Goal: among 8 crystals of space group P4/mmm that contain chlorine, one with a formation energy of -1.4990 eV/atom, within 0.0100 eV/atom. Candidates run one by one with PBE+D3(BJ) in VASP 6.6.1.

The mean nearest-neighbour distance of each candidate is known from earlier calculations.

| candidate | mean nearest-neighbour distance (Å) |
|---|---|
| Na2CaH2Cl2 | 2.5145 |
| CuCl2 | 2.2468 |
| CsPbBr2Cl | 3.1403 |
| Rb2CaH2Cl2 | 2.6771 |
| CsPbICl2 | 3.1354 |
| Cs2CaH2Cl2 | 2.7512 |
| CsPbI2Cl | 3.2372 |
| K2CaH2Cl2 | 2.6211 |

In earlier results for crystals of space group P4/mmm that contain chlorine, the formation energy is mostly lower when the mean nearest-neighbour distance is larger. This is used to pick candidates.

Run 1 is Cs2CaH2Cl2, with formation energy at -1.3520 eV/atom. This is too high, so a crystal with a larger mean nearest-neighbour distance is taken next: CsPbICl2, whose mean nearest-neighbour distance is 3.1354 Å. It gives -1.5029 eV/atom. This is the crystal sought, found after two runs.